### Worked example: tuning the in-plane stress of NbBiTe4 (Imma) through the biaxial strain in the (010) plane

Suppose we need NbBiTe4 (Imma) with an in-plane stress of -0.40 GPa, within 0.04 GPa. Which biaxial strain in the (010) plane achieves this? Calculations with r2SCAN in VASP 6.6.1 will tell. Calculations are available only at the following settings: -1, -0.5, +0.5 and +1 %.

At +1 %, the first result is 0.44 GPa. Recall that more stretching needs more tensile stress. The value so far being too high, the next run takes +0.5 %, and the result is 0.22 GPa. A straight line through the last two runs reaches the target at about -0.91 %. The nearest available setting is -1 %, which gives -0.43 GPa. Since this result is within the tolerance of the target, no further run is needed.

Each run described so far appears in the following table, in order of execution.

| strain (%) | in-plane stress (GPa) |
|---|---|
| 1 | 0.44 |
| 0.5 | 0.22 |
| -1 | -0.43 |